Among 15 crystals of two elements, one with a refractive index at 589 nm with excitons of 1.63 within 0.03 is sought. HSE06+BSE calculations in VASP treat one candidate at a time. All crystal structures are those relaxed with r2SCAN before the present runs.

The table lists the energy of the first bright exciton of every candidate, taken from earlier calculations.

```
candidate     structure  first bright exciton (eV)
CaCl2              Pbcn                      5.995
CaO           rock salt                      5.144
Ta2O5              C2/m                      4.039
SeO2         P2_12_12_1                      3.773
TiO2           I4_1/amd                      3.599
CO2            P4_12_12                      8.252
CaF2              P-62m                      7.974
BeO            wurtzite                      8.717
BeO         zinc blende                      8.823
ZrO2               Pbcn                      5.495
ZrO2           I4_1/amd                      5.219
Rb2O       antifluorite                      2.731
Ta2O5              C2/c                      4.411
Al2O3            Cmc2_1                      5.118
BeO            P4_2/mnm                      8.560
```

Among crystals of two elements, a higher energy of the first bright exciton has mostly gone with a lower refractive index at 589 nm with excitons in earlier results. The choice of the next candidate relies on this, within crystals of two elements only. A first calculation for CaCl2 yields 1.84. Above target, so a higher energy of the first bright exciton is needed. CaF2, at 7.974 eV, gives 1.62. This crystal is the one that was looked for. No further candidates are checked.